For HfSnPb2O6 (I4/m), the biaxial strain in the (100) plane is sought at which the volume per atom amounts to 13.978 Å³, with a tolerance of 0.020 Å³. Calculations with SevenNet-l3i5 in SevenNet serve to find it. The settings open to calculation are restricted to -1.6, -0.8, 0, +0.8 and +1.6 %.

At 0 %, the first run yields 14.094 Å³. Because the current result is too high and stretching a crystal usually gives it more volume, the search proceeds to -0.8 %. The value found there is 13.970 Å³.

The search therefore ends at -0.8 %, whose value of 13.970 Å³ satisfies the target of 13.978 Å³. If the runs are interpolated, exactly 13.978 Å³ corresponds to about -0.748 %.